This search looks for the biaxial strain in the (0001) plane at which SiGe (R3m) has a density of 3.928 g/cm³, within 0.005 g/cm³. Each run uses Tersoff in LAMMPS 22 Jul 2025. Runs are available only at -0.5, 0, +0.5 and +1 %.

Run one is at +1 % and gives 3.870 g/cm³.

The last result was too low. The next setting was chosen on the side indicated by a known effect. That effect is that stretching a crystal usually lowers its density. With +0.5 %, the value is 3.900 g/cm³.

A straight line through the last two results meets the target near +0.03 %. The run at 0 % gives 3.931 g/cm³.

The search finished after three runs. The last result is within the tolerance.

All runs are listed below in the order they were made.

```
strain (%)  density (g/cm³)
1                     3.870
0.5                   3.900
0                     3.931
```